# Finding the biaxial strain in the (110) plane that gives MgAg2SnSe4 (I-42m) a target strain normal to the plane

Target: a strain normal to the plane of 0.694 % ± 0.100 % for MgAg2SnSe4 (I-42m). The setting varied is biaxial strain in the (110) plane, and each run is an HSE06 calculation in VASP. The available settings are limited to -1.5, -0.75, +0.75 and +1.5 %.

The search begins at +1.5 %, which yields -1.361 %. The current value is too low, and a crystal that is stretched in a plane usually gets thinner across it. The search therefore continued with +0.75 %, which produced -0.694 %. A straight line through the last two runs reaches the target at about -0.81 %. The nearest available setting is -0.75 %, which gives 0.715 %. This is within the tolerance of the target, so the search ends here.